## Finding the biaxial strain in the (100) plane that gives Li2AgCl3 (Immm) a chosen volume per atom

The aim is to find the biaxial strain in the (100) plane at which Li2AgCl3 (Immm) has a volume per atom of 18.20 Å³, within 0.03 Å³. The runs use MACE-MPA-0+D3(BJ) in MACE. The possible settings are 0, +0.8, +1.6 and +2.4 %. Values between them were not calculated.

The first run, at +2.4 %, gives 18.68 Å³.

So far the value was too high. The search moved to +1.6 % because stretching a crystal usually gives it more volume. This run gave 18.51 Å³.

The last two runs define a straight line. It meets the target at about +0.14 %. The next run is at 0 %, the nearest setting. The result is 18.18 Å³.

The value is within the tolerance of the target, so the search stopped.